Target: an ionisation energy of 7.68 eV, within 0.10 eV, for one of 15 films that contain sodium. Calculations are done one at a time with HSE06@PBE in GPAW. All calculations start from structures relaxed with PBE. Earlier calculations give the band gap of each candidate:

| candidate | crystal structure | film | band gap (eV) |
|---|---|---|---|
| NaNO2(010) | Imm2 | 5.5 Å | 4.54 |
| NaLaSeO(11-20) | R3m | 10.0 Å | 2.64 |
| NaLiC2(100) | Imm2 | 6.1 Å | 4.45 |
| KNa2I3(001) | – | 11 Å, Na at the surface | 4.24 |
| NaBiS2(100) | Fdd2 | 10.2 Å | 1.51 |
| NaAlAsI(110) | Fmmm | 5.9 Å | 1.39 |
| NaBiO2(001) | C2/c | 9.6 Å | 2.97 |
| NaSb(001) | P2_1/c | 16.7 Å | 1.15 |
| Na3Ag2F5(010) | Immm | 7.3 Å | 3.42 |
| NaNbO3(10-11) | – | 9 Å, O at the surface | 5.74 |
| Na2ZnGeO4(010) | C2/m | 7.6 Å | 2.98 |
| K2NaCl3(11-20) | P-3m1 | 6.5 Å | 5.37 |
| Na2Ag4Te3(110) | – | 8 Å, Ag at the surface | 0.95 |
| NaBiSeS(11-20) | R3m | 6.2 Å | 1.39 |
| Na3AsS4(001) | P-42_1c | 10.8 Å | 2.92 |

Guide for the choice: in earlier results for films that contain sodium, band gap and ionisation energy mostly rise together.

Run 1 is Na3AsS4(001). Result: 6.72 eV. The result is below target. Next comes KNa2I3(001), whose band gap is larger at 4.24 eV, and it gives 6.78 eV. The result lies below the target. The next candidate therefore has a larger band gap: NaNbO3(10-11), at 5.74 eV, which gives 7.62 eV. Close enough to 7.68 eV, so this crystal is the answer. Stopped after three runs.